### Screening crystals of space group P-6m2 that contain selenium for a target minimum optical phonon frequency

Target: a minimum optical phonon frequency of 22.42 cm⁻¹, within 0.30 cm⁻¹, among 8 crystals of space group P-6m2 that contain selenium. Candidates are calculated sequentially with r2SCAN+D3(BJ) in the unnamed code. Values of volume per atom from earlier calculations are available for all candidates:

```json
[
  {"candidate": "Ga2TeSe", "volume per atom (Å³)": 27.4},
  {"candidate": "WTeSe", "volume per atom (Å³)": 22.9},
  {"candidate": "InSe", "volume per atom (Å³)": 29.6},
  {"candidate": "WMoSe2S2", "volume per atom (Å³)": 19.2},
  {"candidate": "TaMoSe2S2", "volume per atom (Å³)": 19.9},
  {"candidate": "WMo3Se8", "volume per atom (Å³)": 20.5},
  {"candidate": "WMoTe2Se2", "volume per atom (Å³)": 22.8},
  {"candidate": "MoTeSe", "volume per atom (Å³)": 22.8}
]
```

For crystals of space group P-6m2 that contain selenium, earlier calculations indicate that a lower minimum optical phonon frequency mostly accompanies a larger volume per atom. The candidates are ranked accordingly.

For the first candidate, MoTeSe, the result is 25.30 cm⁻¹. The result lies above the target. We therefore move to a larger volume per atom and try Ga2TeSe (27.4 Å³), which gives 18.17 cm⁻¹. The result lies below the target. We therefore move to a smaller volume per atom and try WTeSe (22.9 Å³), which gives 22.31 cm⁻¹. This is the crystal the search was looking for, so it ends here.